Crystals of space group R-3m: screening by longitudinal speed of sound

Search among 13 crystals of space group R-3m for one with a longitudinal speed of sound of 3.859 km/s, with a tolerance of 0.300 km/s. The longitudinal speed of sound of each candidate is calculated in turn, with PET-OMat-S in UPET.

Below, each candidate with its mean atomic mass, which is known beforehand.

| candidate | mean atomic mass (u) |
|---|---|
| Al3Rh | 46 |
| LaCo2Si | 71 |
| Li2GaNi3 | 43 |
| SiC4 | 15 |
| NaLi6Sc | 14 |
| Ti4TaC5 | 43 |
| BaAlAg2 | 95 |
| Co3Cu | 60 |
| NiCuTe2 | 94 |
| AlCoCu2 | 53 |
| Pb5TeS4 | 129 |
| BeSnSe2 | 71 |
| Al6InN7 | 27 |

Earlier results for crystals of space group R-3m show that those with a higher mean atomic mass mostly have a lower longitudinal speed of sound. This guides the choice among the candidates.

1. Starting with Li2GaNi3, the result is 5.394 km/s.
2. The result lies above the target, so the search moves to a higher mean atomic mass. Co3Cu, at 60 u, gives 5.617 km/s.
3. The result for Co3Cu moved away from the target, against the rule of thumb, so mean atomic mass is not all that counts. The search goes on. With the value too high, LaCo2Si comes next for its higher mean atomic mass of 71 u, and it gives 4.253 km/s.
4. Above target, so the next pick is NiCuTe2, whose mean atomic mass, 94 u, is higher. Result: 3.749 km/s.

That matches the target within tolerance, and the search ends with this crystal.